Target: a volume per atom of 15.790 Å³ for AlWMo2 (P2/m), within 0.030 Å³. The setting varied is biaxial strain in the (100) plane, and each run is carried out with PET-OMat-S in UPET. Runs are possible at -1.6, -0.8, 0, +0.8 and +1.6 % and at no other setting.

At 0 %, the initial run yields 15.643 Å³. At this point the result is too low. It is known that stretching a crystal usually gives it more volume, so the search moves to +0.8 %, obtaining 15.799 Å³. This meets the target of 15.790 Å³ within the tolerance, which concludes the search. By interpolation, the setting giving exactly 15.790 Å³ is about +0.754 %.